How the biaxial strain in the (0001) plane can be chosen to give LiAg2BrCl2 (P3m1) a required density

We wish to determine the biaxial strain in the (0001) plane that brings the density of LiAg2BrCl2 (P3m1) to 5.051 g/cm³, to within 0.007 g/cm³. The calculations are made in VASP with PBEsol. In the present case, a calculation can be run at -1.5, 0, +1.5 and +3 % only.

We begin at +1.5 % and obtain 5.098 g/cm³. Our result is too high, and we use what is known to decide the next step. As stretching a crystal usually lowers its density, the appropriate setting is +3 %. With it we obtain 5.054 g/cm³. The value agrees with the target of 5.051 g/cm³ within the tolerance, which concludes the search after two runs.